**Crystals of three elements with a prescribed minimum optical phonon frequency**

Search among 12 crystals of three elements for a minimum optical phonon frequency of 130 cm⁻¹, within 7 cm⁻¹. Each candidate is calculated separately with PBEsol, using GPAW. From earlier calculations, the bulk modulus of every candidate is known. The values are:

```
candidate              bulk modulus (GPa)
Si7Ge8Sn (P-4m2)                     77.7
Hg2SeS (P6_3mc)                      54.8
Fe2CoGe (F-43m)                     227.7
Ti2CO (R-3m)                        243.6
NaIrS2 (P-3m1)                       78.6
CaAuAs (half-Heusler)                69.9
Mg4CdO5 (Immm)                      154.7
WMoSi4 (Cmmm)                       225.8
TaAsP (C2/m)                        158.5
Zn3TeSe2 (P-3m1)                     74.6
LiGaS2 (P3m1)                        43.2
Li2AuSn (F-43m)                      66.0
```

Within crystals of three elements, earlier results show that candidates with a higher bulk modulus mostly have a higher minimum optical phonon frequency. The next candidate is chosen accordingly.

First candidate: Mg4CdO5, with 107 cm⁻¹.

Too low, so a higher bulk modulus is chosen: TaAsP, at 158.5 GPa. Result: 132 cm⁻¹.

This is the crystal that was looked for. The search took two runs.